Objective: the biaxial strain in the (10-10) plane at which Sb (R-3m) has a density of 6.965 g/cm³, to within 0.009 g/cm³. Method: PBEsol as implemented in VASP. Calculations are available only at the following settings: -2.25, -1.5, -0.75 and 0 %.

An initial run at 0 % gives 6.784 g/cm³. The result so far is too low. Given that stretching a crystal usually lowers its density, -1.5 % is chosen next and yields 6.901 g/cm³. Taking the last two results as linear gives about -2.32 % for the target. The nearest available setting is -2.25 %, with 6.965 g/cm³. With this result inside the tolerance, the search concludes after three runs.

For reference, the full set of runs is tabulated below in order of execution.

| strain (%) | density (g/cm³) |
|---|---|
| 0 | 6.784 |
| -1.5 | 6.901 |
| -2.25 | 6.965 |